The task is to find, among 15 crystals that contain tellurium, a crystal with a transverse speed of sound of 2.26 km/s give or take 0.03 km/s. We work through the candidates one by one, using PET-OMat-S in UPET. Here is the mean atomic mass of each candidate, known before the search begins.

| candidate | structure | mean atomic mass (u) |
|---|---|---|
| MgPbTeSe | R3m | 109.5 |
| Mg2Cd2Te3S | Pmm2 | 86.0 |
| Al2Cu2Te3S | C2 | 74.5 |
| Al3CuAs2Te2 | P-4m2 | 68.7 |
| Zn4Te2SeS | P3m1 | 78.5 |
| Cd3HgTeSeS2 | Amm2 | 101.1 |
| Li2AlGaTe4 | Pc | 77.6 |
| ZnAgAuGeTe4 | I-4 | 119.2 |
| Mg2Zn2Cd4Te5Se3 | Pm | 94.0 |
| PtGeTeS | R3m | 106.8 |
| GeSnTeSe | P1 | 99.5 |
| ZnCdHg3Te4Se | Cm | 136.9 |
| Te5Se3 | I4/mmm | 109.4 |
| CdPb4Te4Se | R3m | 153.1 |
| Mg2Zn2CdTe5 | Pm | 93.0 |

Earlier results show that, for crystals that contain tellurium, the transverse speed of sound is mostly lower where the mean atomic mass is higher. This is the rule we use to pick candidates.

The search opens with MgPbTeSe, whose calculated transverse speed of sound is 1.88 km/s.

The result is below the target. We therefore move to a lower mean atomic mass and try Mg2Cd2Te3S (86.0 u), which gives 1.78 km/s.

The result for Mg2Cd2Te3S moved away from the target, against the rule of thumb, so mean atomic mass is not all that matters. The search goes on. We are too low, which points to a crystal with a lower mean atomic mass. With 68.7 u, Al3CuAs2Te2 fits, and it gives 2.63 km/s.

A linear estimate from the last two results suggests a mean atomic mass of roughly 76.2 u. Li2AlGaTe4, with 77.6 u, is the nearest candidate left, and its result is 1.80 km/s.

Joining the last two results with a straight line points to a mean atomic mass of about 72.7 u. Among the remaining crystals, Al2Cu2Te3S is closest with 74.5 u. It yields 2.24 km/s.

With that, this crystal meets the target of 2.26 km/s, and no further candidates need checking.